## Biaxial strain in the (0001) plane as a control parameter for the density of GeSn2Se3 (P-3m1)

At which biaxial strain in the (0001) plane does the density of GeSn2Se3 (P-3m1) reach 5.89 g/cm³, within 0.01 g/cm³? This section answers the question with MACE-MPA-0 calculations in MACE 0.3.16. Calculations are available only at -2.25, -1.5, -0.75 and 0 %.

A first calculation at 0 % yields 5.85 g/cm³. It is known that stretching a crystal usually lowers its density. Given a result that is too low, the search continued with -1.5 %, which gave 5.92 g/cm³. A straight line through the last two runs reaches the target at about -0.86 %. The nearest available setting is -0.75 %, which gives 5.89 g/cm³. This meets the target 5.89 g/cm³ within the tolerance, and no further run is needed.